# Mean nearest-neighbour distance of Y2O3 (Ia-3) as a function of pressure: locating a target value

For Y2O3 (Ia-3), the pressure is sought at which the mean nearest-neighbour distance equals 2.2338 Å within 0.0040 Å. The search uses SevenNet-0 as implemented in SevenNet. The available runs are restricted to 0, 4, 8 and 12 GPa.

A first calculation at 0 GPa returns 2.2722 Å.
It is known that pressure usually brings the atoms closer together. With the present value too high, the search therefore moves to 8 GPa, which returns 2.2256 Å.
The target therefore lies between the results at 0 GPa and 8 GPa, so the next run is at 4 GPa, between the two. It gives 2.2470 Å.
No setting meets the tolerance. The target of 2.2338 Å lies between the results for the neighbouring settings 4 GPa and 8 GPa, but neither is close enough. The nearer is 8 GPa, at 2.2256 Å. A straight line between the two results reaches the target at about 6.5 GPa.